Suppose we want the band gap of Cd3Te2Se (I-4m2) to be 0.627 eV, within 0.010 eV. At which pressure does this happen? We find out through calculations with WC, run in GPAW. The geometry of each crystal was taken from a previous relaxation, which used PBEsol as its method. Only 0, 1.5, 3 and 4.5 GPa are available as settings for the runs, and any answer must be chosen from among them.

A first run at 0 GPa gives us 0.489 eV. Since the first run sat at the edge of the available settings and its value was too low, all remaining candidates lie on one side. Of these, 1.5 GPa comes next, and it gives 0.563 eV. A linear estimate from the last two runs points to roughly 2.8 GPa. The nearest setting we can use is 3 GPa, which gives 0.630 eV. The result lies within the tolerance, which means the search is finished. Reaching 0.627 eV took three runs.